At which biaxial strain in the (0001) plane does TiMoN2 (P-6) attain a mean nearest-neighbour distance of 2.0417 Å, within 0.0010 Å? The question was addressed by a series of PET-OMat-S calculations in UPET. No settings other than -0.8, 0, +0.8 and +1.6 % are accessible in the calculations.

The search was started at 0 %, where a value of 2.0219 Å was obtained.

Because stretching a crystal usually moves its atoms apart, a result that is too low indicates on which side the next setting lies. +0.8 % was therefore run, giving 2.0318 Å.

From a straight line through the last two points, the target is expected at approximately +1.60 %, so the nearest available setting, +1.6 %, was used next, giving 2.0418 Å.

The required value of 2.0417 Å is reproduced within the tolerance. No further settings were tried.

The runs are summarised below in chronological order.

| strain (%) | mean nearest-neighbour distance (Å) |
|---|---|
| 0 | 2.0219 |
| 0.8 | 2.0318 |
| 1.6 | 2.0418 |